The search covers 10 crystals of space group R-3c for a band gap of 5.8 eV ± 0.2 eV. Each candidate is calculated separately with r2SCAN+rVV10 in the unnamed plane-wave code. The candidates and their volumes per atom, from earlier calculations:

\begin{tabular}{lr}
\hline
candidate & volume per atom (Å³) \\
\hline
Sc2O3 & 11.597 \\
In2S3 & 22.058 \\
ScBO3 & 9.943 \\
La2O3 & 17.393 \\
In2O3 & 12.641 \\
AlBO3 & 7.866 \\
Al2S3 & 17.126 \\
Y2O3 & 14.438 \\
GaBO3 & 8.506 \\
LiOsO3 & 9.684 \\
\hline
\end{tabular}

For crystals of space group R-3c, earlier results link a larger volume per atom to a smaller band gap in most cases. This trend guides which candidate comes next.

The search starts with ScBO3: band gap is 4.8 eV. The result is below target. Next is AlBO3, with a smaller volume per atom of 7.866 Å³, giving 6.8 eV. Estimating linearly, the target corresponds to a volume per atom of about 8.904 Å³. GaBO3, at 8.506 Å³, is run next and gives 5.1 eV. The results and the guiding rule place the required volume per atom between 7.866 Å³ and 8.506 Å³, for a target of 5.8 eV. No remaining candidate has a volume per atom in that range, so the search ends here. The nearest value obtained was 5.1 eV, for GaBO3.